PET-MAD-S 1.6 calculations in UPET are used to find the shear strain between [110] and [001] at which the mean nearest-neighbour distance of GaN (zinc blende) equals 1.9412 Å to within 0.0008 Å. Runs are available at 0, +1.5, +3 and +4.5 % and at no other settings.

We begin at 0 % and obtain 1.9474 Å. With the first run at a limit of the range and its value too high, the remaining choices all lie on one side. The run at +1.5 % yields 1.9416 Å. With this result inside the tolerance, we stop after two runs.